The aim was a mean nearest-neighbour distance of 2.985 Å for BiSbTe2Se (R3m), to within 0.003 Å, by adjusting the pressure. The calculations used PBE+D3(BJ) in GPAW. Please keep in mind that only 0, 1.5, 3 and 6 GPa can be computed. Intermediate settings are not accessible.

At 0 GPa, the calculation gives 3.013 Å. Because pressure usually brings the atoms closer together, and the current value is too high, the appropriate next step is 1.5 GPa. The run there gives 2.995 Å. Drawing a straight line through the two most recent points puts the target near 2.3 GPa, so the next run is at 3 GPa, the closest setting available, and it yields 2.979 Å. Neither 1.5 GPa nor 3 GPa gives a result within the tolerance, although the target of 2.985 Å lies between their results and the two are neighbouring settings. The search therefore ends with no match. The better of the two is 3 GPa, at 2.979 Å, and a straight line between the results would meet the target near 2.4 GPa.